Which biaxial strain in the (001) plane gives Hf2TiMoSi4 (Pm) an in-plane stress of -2.702 GPa? A deviation of up to 0.600 GPa is accepted. The in-plane stress is calculated with r2SCAN in VASP 6.6.1. The available settings are -2, -1, +1 and +2 %. No others can be computed.

The first run, at +1 %, gives 2.827 GPa.

Current value: too high. Because more stretching needs more tensile stress, we move to -2 %. Result: -6.019 GPa.

By a linear estimate, the target lies at about -0.9 %. The closest available setting is -1 %, and it gives -2.974 GPa.

The target is -2.702 GPa, and this result lies within the tolerance. We stop here.